# Tuning the volume per atom of TiS2 (Fd-3m) by strain along [001] under uniaxial stress

The aim was to find the strain along [001] under uniaxial stress at which TiS2 (Fd-3m) has a volume per atom of 19.426 Å³, to within 0.008 Å³, using r2SCAN-L calculations in VASP. The available runs are restricted to -2.4, -1.6, -0.8 and 0 %, and intermediate settings were not computed.

The first run, at 0 %, gives 19.485 Å³. It is known that stretching a crystal usually gives it more volume. As the value so far is too high, the search turned to −1.6 %, where the result was 19.373 Å³. By a linear estimate from the last two results the target lies near −0.84 %, so the next run was at −0.8 %, the closest available, giving 19.428 Å³. That is close enough to the target, 19.426 Å³, and the search stops here after three runs.